Which of 14 crystals that contain manganese has a longitudinal speed of sound of 4.142 km/s, within 0.200 km/s? We calculate the longitudinal speed of sound for one candidate at a time, with PET-OMat-S in UPET. Known mean atomic masses of the candidates:

| candidate | mean atomic mass (u) |
|---|---|
| Mn2Co3Pt3 (Pmm2) | 108.99 |
| MnPtS2 (C2/m) | 78.53 |
| MnFe2CoB4 (Pm) | 33.60 |
| Mn4Co3Ni (P4/mmm) | 56.91 |
| SrMnPb2 (I4/mmm) | 139.24 |
| Mn2HgSn (Pmmm) | 107.29 |
| MnSiO4 (Cmmm) | 24.50 |
| MnFe2Ni2Pd3 (Amm2) | 75.41 |
| MnCo7 (Cmm2) | 58.43 |
| VMnSbAs (P3m1) | 75.64 |
| Mg4MnN4 (P-43m) | 23.13 |
| MnFe2Ni5Pd4 (P4mm) | 73.81 |
| Mn2HgPb (P4/mmm) | 129.42 |
| MnCo2Ni4Pd (P-4m2) | 64.25 |

In earlier results for crystals that contain manganese, the longitudinal speed of sound is mostly lower where the mean atomic mass is higher. This is used to pick candidates.

MnFe2Ni2Pd3 comes first and gives 5.050 km/s. Above target. The next candidate, MnPtS2, has a higher mean atomic mass of 78.53 u and gives 3.774 km/s. The result is below the target, so the next candidate has a lower mean atomic mass. VMnSbAs, at 75.64 u, gives 4.113 km/s. With the target, 4.142 km/s, met, this is the crystal sought. The search ends after three runs.